Among 11 crystals that contain tin, the one with a density of 2.5 g/cm³, within 0.2 g/cm³, is sought. The density is calculated with MACE-MPA-0 in MACE for one candidate at a time.

The candidates are listed below together with their mean atomic mass, which is known beforehand.

```
candidate    structure  mean atomic mass (u)
Ir5Sn7            I4mm                   149
NbSnS4            Cmmm                    57
TiGeSn2O8          R3m                    40
InAu2Sn2Pb         R3m                   159
SnO2              I4/m                    50
SiGe5Sn2Pb2         C2                   104
NiCuPdSn         F-43m                    87
Ba3ZrHfSnO9       Amm2                    63
Cd4SiSnO8          I-4                    52
CuAg2Sn          I-4m2                    99
SnPb3Te2S2      P4/mmm                   132
```

Candidates are selected using a trend found in earlier results for crystals that contain tin: those with a higher mean atomic mass mostly have a higher density.

1. The search starts with Cd4SiSnO8, which gives 5.6 g/cm³.
2. This result is above the target, so a crystal with a lower mean atomic mass is taken next: TiGeSn2O8, whose mean atomic mass is 40 u. It gives 2.5 g/cm³.

The target is thereby met within the tolerance, and this crystal is taken as the one looked for.